The question is which of 10 crystals that contain niobium has a mean nearest-neighbour distance of 2.1891 Å within 0.0300 Å. To answer it, we calculate the mean nearest-neighbour distance with SevenNet-0 in SevenNet 0.13.0, taking the candidates one by one.

The table below lists the mean atomic mass of every candidate, which is known in advance.

\begin{tabular}{lrr}
\hline
candidate & structure & mean atomic mass (u) \\
\hline
Sr2NbInO6 & P4/mmm & 47.90 \\
HfNbO4 & I4\_1/a & 55.90 \\
Nb2VRu3Si3 & Amm2 & 69.36 \\
TiNb2Co8Mo & P3m1 & 66.76 \\
TiNb3CN3 & R3m & 47.58 \\
MgNb2S6 & P4\_2/mnm & 44.72 \\
TaNbW2Mo2 & Amm2 & 138.91 \\
Nb2AsP & Imm2 & 72.93 \\
TaNb3W4Mo4 & Cm & 131.57 \\
LiNbO3 & R3c & 29.57 \\
\hline
\end{tabular}

Earlier results for crystals that contain niobium show that those with a higher mean atomic mass mostly have a larger mean nearest-neighbour distance, and this guides our choice among the candidates. Our first choice is Nb2AsP, for which we obtain 2.5690 Å. This is too high, so a crystal with a lower mean atomic mass is chosen next: LiNbO3, with a mean atomic mass of 29.57 u. It gives 1.9424 Å. By a linear estimate from the last two results, the target should lie at a mean atomic mass of about 46.64 u. The candidate left that comes nearest is TiNb3CN3, with 47.58 u, and its result is 2.1806 Å. With this result inside the tolerance, we have found the crystal we were looking for.